## A search through crystals of three elements for a given effective hole mass

We search 10 crystals of three elements for an effective hole mass of 0.22 mₑ, within 0.02 mₑ. Each candidate needs its own calculation. These use PBE+D3 in SIESTA. Previous calculations provide the minimum direct gap for all candidates. They are listed in the following table.

```
candidate             minimum direct gap (eV)
MgZnSe2 (R3m)                           1.799
Zn2TeSe (P3m1)                          0.557
GaAlSb2 (P-4m2)                         0.491
LiGaTe2 (I-42d)                         1.666
Ag3PO3 (R3c)                            1.459
Ga5AsP4 (I-4)                           1.433
Mg4TeSe3 (P-43m)                        2.346
AlGa5As6 (Cm)                           0.453
In2SeS (P-6m2)                          0.325
LiCdP (half-Heusler)                    0.787
```

Earlier data on crystals of three elements help here. In these, the effective hole mass is mostly larger where the minimum direct gap is larger. This tells us which candidate to try.

The first candidate is Ag3PO3. Its effective hole mass comes out as 0.63 mₑ.

We are above the target. Next is In2SeS, with a smaller minimum direct gap of 0.325 eV. Its result is 0.13 mₑ.

A straight line through the last two results puts the target at a minimum direct gap of about 0.529 eV. Of the remaining candidates, Zn2TeSe comes nearest, with 0.557 eV. It gives 0.22 mₑ.

The result is close enough to the target. This crystal is the answer.